Dependence of the volume per atom of B5P3N2 (Imm2) on the biaxial strain in the (010) plane

I looked for the biaxial strain in the (010) plane at which the volume per atom of B5P3N2 (Imm2) reaches 9.48 Å³, within 0.02 Å³, by calculating it with GFN1-xTB in tblite. Only 0, +1, +2 and +3 % can be used as settings.

A first run at 0 % results in 9.33 Å³.

I found the value to be too low. As stretching a crystal usually gives it more volume, the next setting to try was +2 %, and it gave 9.64 Å³.

Drawing a straight line through the two most recent results puts the target at roughly +1.0 %. The nearest setting I can use is +1 %. It gives 9.48 Å³.

The value is within the tolerance, so the search was complete after three runs.